The task is to find the pressure at which the lattice parameter c of Zr3HfS8 (I-42m) reaches 12.88 Å, within 0.01 Å. Each run is a PBE calculation in the unnamed plane-wave code. Calculations can be performed at 0, 0.5, 1 and 1.5 GPa only.

At 1 GPa, the first run yields 12.81 Å. The current value is too low. Since pressure usually shortens the lattice parameters, the next run uses 0.5 GPa, which gives 12.84 Å.

A straight line through the last two runs reaches the target at about −0.17 GPa. The nearest available setting is 0 GPa, which gives 12.88 Å. This value is close enough to the target, and the search stops here.